We look for a crystal with a band gap of 4.76 eV, allowing 0.20 eV, among 13 crystals of four elements. One candidate at a time is calculated with r2SCAN in the unnamed code. Previous calculations provide the formation energy of each candidate. They are listed in the table below.

```
candidate	formation energy (eV/atom)
FeCoRuGe (P3m1)	-0.2101
Sc3GaInN5 (Imm2)	-1.2898
SrCaCu2P2 (P-3m1)	-0.9784
Al2CuAgS4 (I-42m)	-0.9240
Hf2SiGeO8 (Cmmm)	-2.9209
Y2CdSiO6 (R-3)	-2.9979
Ca3MgC4N8 (R-3m)	-0.9649
HfTiPC (P4/mmm)	-0.7977
ZnIn2PbO6 (P-6m2)	-1.3566
SrCa5Li3Pt3 (Cm)	-0.5309
LiScCo4Se8 (F-43m)	-0.6463
Cs2Ba2Br3Cl3 (Pmm2)	-2.4847
AlIn2Cu3O6 (C2/m)	-1.6167
```

To choose among the candidates, we use what earlier results for crystals of four elements show: a higher formation energy mostly comes with a smaller band gap.

The first candidate is LiScCo4Se8, with a band gap of 1.04 eV. The value is too low. A lower formation energy should help, so Cs2Ba2Br3Cl3 (-2.4847 eV/atom) is next. Its result is 4.85 eV. At 4.85 eV, the value for Cs2Ba2Br3Cl3 is close enough to 4.76 eV, so the search is complete after two runs.